**Screening point defects in crystals that contain magnesium for a prescribed defect formation energy**

A crystal with a defect formation energy of 4.2 eV, within 0.3 eV, is sought among 12 point defects in crystals that contain magnesium. One candidate at a time is calculated with PBE in VASP. The outward shift of the neighbours of each candidate is known from earlier calculations. The values are listed below.

```json
[
  {"candidate": "MgCdSn2O6", "crystal structure": "R3", "defect": "Sn vacancy (site 2 of 2), cell of 39 atoms", "mean outward shift of neighbours (Å)": 0.28},
  {"candidate": "Mg2Sn3O8", "crystal structure": "P6_3mc", "defect": "O vacancy (next to 3 Sn), cell of 25 atoms", "mean outward shift of neighbours (Å)": -0.05},
  {"candidate": "Mg6CdFeO8", "crystal structure": "P4/mmm", "defect": "O vacancy (next to 6 Mg), cell of 31 atoms", "mean outward shift of neighbours (Å)": 0.04},
  {"candidate": "Mg2Cd3Te5", "crystal structure": "R3m", "defect": "Te vacancy (site 3 of 5), cell of 29 atoms", "mean outward shift of neighbours (Å)": -0.25},
  {"candidate": "Mg2SiSnN4", "crystal structure": "I-4", "defect": "Mg-on-Si antisite, cell of 40 atoms", "mean outward shift of neighbours (Å)": 0.27},
  {"candidate": "MgGa2O4", "crystal structure": "spinel", "defect": "Ga vacancy, cell of 27 atoms", "mean outward shift of neighbours (Å)": 0.21},
  {"candidate": "MgHfOs2C4", "crystal structure": "P4mm", "defect": "Hf-on-Mg antisite, cell of 32 atoms", "mean outward shift of neighbours (Å)": -0.03},
  {"candidate": "MgCd3S4", "crystal structure": "Amm2", "defect": "S vacancy (next to 4 Cd), cell of 31 atoms", "mean outward shift of neighbours (Å)": -0.39},
  {"candidate": "MgNiF4", "crystal structure": "Cmmm", "defect": "F vacancy (next to 1 Mg and 2 Ni), cell of 23 atoms", "mean outward shift of neighbours (Å)": 0.03},
  {"candidate": "MgZnO2", "crystal structure": "Cm", "defect": "O vacancy (next to 1 Mg and 3 Zn), −2% biaxial strain in the (10-10) plane, cell of 31 atoms", "mean outward shift of neighbours (Å)": -0.05},
  {"candidate": "MgGeSeS", "crystal structure": "R3m", "defect": "S vacancy, cell of 27 atoms", "mean outward shift of neighbours (Å)": -0.06},
  {"candidate": "MgZnSeS", "crystal structure": "P3m1", "defect": "S vacancy, cell of 35 atoms", "mean outward shift of neighbours (Å)": -0.01}
]
```

For point defects in crystals that contain magnesium, earlier results link the outward shift of the neighbours to the defect formation energy. Those with a larger outward shift of the neighbours mostly have a higher defect formation energy. The search makes use of this trend.

The first candidate is the Sn vacancy in MgCdSn2O6, with a defect formation energy of 10.1 eV. Too high a result calls for a smaller outward shift of the neighbours. The candidate the S vacancy in MgGeSeS, at -0.06 Å, gives 2.5 eV. From a straight line through the last two results, the target lies at an outward shift of the neighbours of about 0.02 Å. The next candidate is the F vacancy in MgNiF4, with 0.03 Å. Its result is 4.3 eV. This crystal is the one that was sought. Its value matches the target of 4.2 eV within the tolerance.